Calculations with PBEsol, performed in GPAW, are used to determine the biaxial strain in the (0001) plane at which the band gap of Si3N4 (P31c) equals 4.81 eV to within 0.02 eV. Within this study, a crystal can be evaluated at -2.25, -1.5, -0.75 and 0 % only.

At 0 %, the initial calculation yields 4.55 eV. The first run lay at the limit of the available settings, and its value is too low. Of the settings left, -1.5 % is taken next. The result is 4.82 eV. This agrees with the target of 4.81 eV within the tolerance, and the search ends after two runs.